Target: a mean nearest-neighbour distance of 2.8196 Å (tolerance 0.0010 Å) for Al5In (P2/m), to be reached by adjusting the strain along [001] under uniaxial stress. Method PET-MAD-S 1.6, code UPET 0.3.1. Runs are possible at -1.2, 0, +1.2 and +2.4 % only.

At 0 %, the result is 2.8280 Å. The result so far is too high, and stretching a crystal usually moves its atoms apart. This points to -1.2 %. Result: 2.8189 Å. This is within the tolerance, and the search ends after two runs.